# A target shear modulus among crystals of four elements

The question is which of 13 crystals of four elements has a shear modulus of 20.51 GPa, within 3.00 GPa. We calculate the shear modulus with PET-OMAD-S in UPET, one candidate at a time. From earlier calculations, we already know the mean nearest-neighbour distance of each candidate:

| candidate | mean nearest-neighbour distance (Å) |
|---|---|
| MgCdW2O6 (Pmn2_1) | 2.017 |
| Cd4HgTe3Se2 (Imm2) | 2.730 |
| Zn5TeSe3S (Imm2) | 2.434 |
| HfSiGeC (P3m1) | 2.090 |
| HfTiSi2Ge2 (C2) | 2.624 |
| MgCd2Te2S (I-4m2) | 2.668 |
| HfNb2MoAs4 (Pmm2) | 2.601 |
| Pb4Te2SeS (P4/mmm) | 3.125 |
| In2CuAgTe4 (I-4) | 2.650 |
| Al2Ga3InSb6 (P31m) | 2.664 |
| LaYV2O8 (I-4m2) | 1.823 |
| BeCd2TeSe2 (P3m1) | 2.457 |
| Ca2CdCuS4 (P4/mmm) | 2.708 |

Earlier results for crystals of four elements show that those with a larger mean nearest-neighbour distance mostly have a lower shear modulus. That gives us a way to choose the next candidate.

First we calculate HfSiGeC. The result is 46.04 GPa. Too high. We go to a larger mean nearest-neighbour distance and take Zn5TeSe3S, whose mean nearest-neighbour distance is 2.434 Å. That gives 28.01 GPa. Using a straight line through the two latest results, we'd want a mean nearest-neighbour distance of about 2.577 Å. Among those left, HfNb2MoAs4 is nearest at 2.601 Å, and its result is 89.55 GPa. The rule of thumb doesn't hold for HfNb2MoAs4: the result got further from the target, so other things matter besides the mean nearest-neighbour distance. We're over the target, so the next candidate should have a larger mean nearest-neighbour distance. Pb4Te2SeS has 3.125 Å, and it comes out at 21.88 GPa. This result falls within the tolerance, which makes this crystal the one being looked for.